Calculations with PBE in CP2K 2026.2 are used to find the pressure at which AlGaSbAs (R3m) attains a band gap of 0.40 eV, to within 0.01 eV. Calculations are available only at the settings 0, 1, 2 and 3 GPa.

The opening run is made at 3 GPa and gives 0.43 eV. The value from the first run, made at the end of the available range, is too high. The search accordingly moves to the settings that remain on one side, beginning with 2 GPa, which gives 0.36 eV. The search ends without a setting that satisfies the tolerance. The results for 2 GPa and 3 GPa, adjacent among the available settings, bracket the target of 0.40 eV without falling within the tolerance of it. The closest result is 0.43 eV, obtained with 3 GPa. A straight line between the two results meets the target near 2.6 GPa.